This workflow looks for the biaxial strain in the (0001) plane that brings the static permittivity of SrCa2As2 (P-3m1) to 12.52, allowing a deviation of 0.06, and answers the question with r2SCAN+D3(BJ)-ATM calculations in the unnamed code. Runs are possible only at the following settings: -2.4, -1.2, 0, +1.2 and +2.4 %.

A first calculation at +2.4 % yields 13.49.

With the starting setting at the edge of what is available and its result above the target, the search can only proceed in one direction. It moves to 0 %, where the calculation returns 12.79.

A straight line through the last two runs reaches the target at about −0.9 %. The nearest available setting is −1.2 %, which gives 12.50.

This meets the target within the allowed tolerance, and the search ends with three runs in total.